**Which shear strain ε_xy yields the wanted band gap for BaTiO3 (cubic perovskite)**

At what shear strain ε_xy does BaTiO3 (cubic perovskite) have a band gap of 1.65 eV, within 0.01 eV? LDA runs in the unnamed plane-wave code are used to find out. The available settings are 0, +0.33, +0.67, +1, +1.33, +1.67 and +2 %, and nothing in between can be run.

At +1 %, the first result is 1.77 eV.

The value exceeds the target. To find the direction, a second run is made at +1.33 %. Result: 1.73 eV.

Drawing a straight line through the last two results puts the target at about +1.99 %. The run at +2 %, the nearest setting, gives 1.65 eV.

This lies within the tolerance. Done in three runs.